For Sb2S3 (R-3m), the biaxial strain in the (0001) plane was varied to bring the volume per atom to 23.298 Å³, within 0.020 Å³. Each run was a PBE+D3(BJ) calculation in the unnamed plane-wave code. The only settings at which runs could be carried out were -1.5, -1, -0.5 and 0 %.

At 0 %, the first calculation gave 23.665 Å³. At this point the value was too high. From physics, stretching a crystal usually gives it more volume. Following this, -1 % was run next and gave 23.428 Å³. A straight line through the last two runs reached the target at about -1.55 %. The nearest available setting was -1.5 %, which gave 23.306 Å³. As this was close enough to 23.298 Å³, the search was finished.

The following table summarises the runs described above in the order in which they were performed.

```
strain (%)  volume per atom (Å³)
0                         23.665
-1                        23.428
-1.5                      23.306
```